The target was a minimum direct gap of 4.364 eV, within 0.050 eV, among 9 crystals of three elements. Each candidate was calculated separately with PBE+rVV10L in VASP. The crystal structures had been relaxed beforehand with PBE. For all candidates, the mean atomic mass had been known in advance:

```
candidate              mean atomic mass (u)
HfSnS4 (Imma)                          70.9
ZnHgF4 (I4_1/amd)                      57.0
Ge3Sn2Te5 (C2/m)                      109.3
Si3GeO8 (Fmm2)                         23.7
AlBiO3 (R32)                           56.8
Cr2MoSi6 (C222)                        40.9
Cd2SeS (P-4m2)                         84.0
ScAuGe (half-Heusler)                 104.9
Ge2SnN4 (P2_1/m)                       45.7
```

The choice of candidates followed earlier results for crystals of three elements, in which a higher mean atomic mass mostly came with a smaller minimum direct gap.

The first candidate, HfSnS4, gave a minimum direct gap of 0.326 eV.

This was too low, so a crystal with a lower mean atomic mass came next: Si3GeO8, with 23.7 u. It gave 4.340 eV.

After two runs, Si3GeO8 was found to meet the target of 4.364 eV, with 4.340 eV.